Tuning the mean nearest-neighbour distance of ZrTi3O8 (C2/m) by biaxial strain in the (001) plane

At which biaxial strain in the (001) plane does the mean nearest-neighbour distance of ZrTi3O8 (C2/m) reach 1.9629 Å, within 0.0005 Å? We answered this with calculations using rigid-ion Morse in LAMMPS 22 Jul 2025. The available runs are restricted to -2, -1, 0, +1 and +2 %, and intermediate settings were not computed.

The search began at +2 %, where the value is 1.9648 Å. Given that stretching a crystal usually moves its atoms apart, a value that is too high points toward +1 %, and the run there gave 1.9629 Å. The result falls within the tolerance, so no further runs are needed. In total the search took two runs.